Finding the strain along [0001] under uniaxial stress that gives a target c-axis product of resistivity and mean free path for Al3Ni2 (P-3m1)

For Al3Ni2 (P-3m1), I searched for the strain along [0001] under uniaxial stress that gives a c-axis product of resistivity and mean free path of 19.63 ×10⁻¹⁶ Ω m² within 0.06 ×10⁻¹⁶ Ω m², using PBEsol in the unnamed plane-wave code. Only 0, +1, +2 and +3 % can be run, and nothing in between.

First run, at +3 %: 19.78 ×10⁻¹⁶ Ω m². Result of the first run is too high, and it was taken at the outermost setting. The search therefore continues on the only side left, with +1 %, giving 18.36 ×10⁻¹⁶ Ω m². Between +1 % and +3 % the value crosses the target, so +2 % comes next. It gives 19.63 ×10⁻¹⁶ Ω m². That is close enough to 19.63 ×10⁻¹⁶ Ω m² to be within the tolerance, so no further runs are needed.